At which biaxial strain in the (001) plane does the minimum direct gap of ZnS (zinc blende) reach 1.850 eV, within 0.010 eV? PBE calculations in CP2K answer this. You can run the calculation at -1.5, 0, +1.5 and +3 %, but at no other setting.

Starting point: 0 %, giving 1.978 eV. Since one run cannot tell which way lowers the value, the next run is at +1.5 %, giving 1.850 eV. That meets the target 1.850 eV within the tolerance. Search complete after two runs.